Setting the formation energy of NbGe2 (P6_222) through adjustment of the share of Nb replaced by Ta

This section determines, by PBEsol calculations in GPAW 26.7.0, the share of Nb replaced by Ta that brings the formation energy of NbGe2 (P6_222) to -0.328 eV/atom with a tolerance of 0.006 eV/atom. Calculations can be run only at the following settings: 0, 33.3, 66.7 and 100 %.

The search begins at 33.3 %, where the value is -0.418 eV/atom. Since the result falls short of the target and one run alone cannot indicate the direction, a second run at 66.7 % is made. This gives -0.375 eV/atom. The change was in the right direction but too small. A run further along, at 100 %, gives -0.331 eV/atom. This is within tolerance of the target, so the search ends here.

The runs described above are listed in the table below in the order in which they were carried out.

```
share replaced (%)  formation energy (eV/atom)
33.3                                    -0.418
66.7                                    -0.375
100                                     -0.331
```